# Finding the strain along the line at right angles to a shortest lattice vector under uniaxial stress at which ZrHfSe4 (single layer) reaches a given ionisation energy

At what strain along the line at right angles to a shortest lattice vector under uniaxial stress does the ionisation energy of ZrHfSe4 (single layer) reach 5.263 eV, to within 0.010 eV? We answer this with calculations using PBE in VASP 6.6.1. The calculations were done on structures relaxed beforehand with a separate method, PBEsol. Only the settings -2.4, -1.2, 0, +1.2 and +2.4 % are open to calculation, so the search proceeds over this list alone.

The first run, at 0 %, gives 5.457 eV. We are above the target and do not yet know the direction to move in, so we calculate at -1.2 % as well and get 5.362 eV.

A linear estimate from the last two points puts the target at roughly -2.5 %, so the next run is at -2.4 %, the nearest setting we can use. It yields 5.266 eV. This is within the tolerance of the target, so the search ends here.